Our target is a bulk modulus of 209.7 GPa for SnO2 (rutile), with a tolerance of 2.0 GPa. The quantity to vary is the share of Sn replaced by Hf. Calculations are done with PBEsol in VASP. The calculations are limited to the settings 0, 25, 50, 75 and 100 %.

The first run is at 100 %. It gives 228.9 GPa. The first setting lies at the end of the range. Its value is too high. So the search continues on the one side that is left, with 50 %. This gives 208.3 GPa. This is within the tolerance. The search ends here.